**Which value of the pressure brings ZnCl2 (R-3m) to the wanted minimum direct gap**

The question was what pressure brings the minimum direct gap of ZnCl2 (R-3m) to 4.88 eV, give or take 0.01 eV. I searched for the answer with r2SCAN+D3(BJ) in GPAW 26.7.0. I should mention that the geometries were relaxed beforehand with PBE+D3(BJ). I can't choose the setting freely. The runs can be done at 0, 0.5, 1 and 1.5 GPa and at no other values.

I started at 1 GPa and got 4.91 eV. That is too high, and from one run I couldn't tell which way to go, so I tried 1.5 GPa next. It gave 4.88 eV. That falls within the tolerance, so I did not need further runs. It took two runs in all.